A target elastic constant C13 among crystals of space group P3m1

Target: an elastic constant C13 of 116.5 GPa, within 4.0 GPa, among 14 crystals of space group P3m1. Each candidate is calculated in turn using PET-OMAD-S in UPET 0.3.1.

The table sets out the formation energy of every candidate, as known from earlier calculations.

| candidate | formation energy (eV/atom) |
|---|---|
| YScN2 | -1.7921 |
| CaPb2BiAs | -0.2651 |
| AlGa2N3 | -0.9015 |
| Zn5CdTe3S3 | -0.5087 |
| ZnCdSeS | -0.6573 |
| Ga2InSb3 | -0.0909 |
| Ga2InAs3 | -0.2490 |
| AlGa5In2P8 | -0.3432 |
| In4SbAs3 | -0.1482 |
| NbW2CN2 | -0.5740 |
| Ga3InAsP3 | -0.3030 |
| Ga2InBi3 | 0.0665 |
| AlBN2 | -1.0582 |
| Cd2PI | -0.2446 |

For crystals of space group P3m1, earlier data link a higher formation energy to a lower elastic constant C13 in most cases, and this steers the selection. Candidate one is CaPb2BiAs: 30.3 GPa. The result falls short, so a lower formation energy is tried: AlBN2, at -1.0582 eV/atom, gives 117.7 GPa. At 117.7 GPa, AlBN2 reaches the target of 116.5 GPa after two runs.